The question was at which strain along [100] under uniaxial stress the uniaxial stress of Al6Sb5As (Pm) comes to 2.4 GPa, within 0.2 GPa. We answered it with PET-MAD-S 1.6 calculations in UPET 0.3.1. Calculations are available only at -3, -1.5, +1.5 and +3 %.

The first run, at -1.5 %, gave -1.1 GPa.

So far the result is too low. It is known that more stretching needs more tensile stress. The search therefore moves to +3 %. There the value is 2.4 GPa. This lies within the tolerance of the target value. No further runs are needed.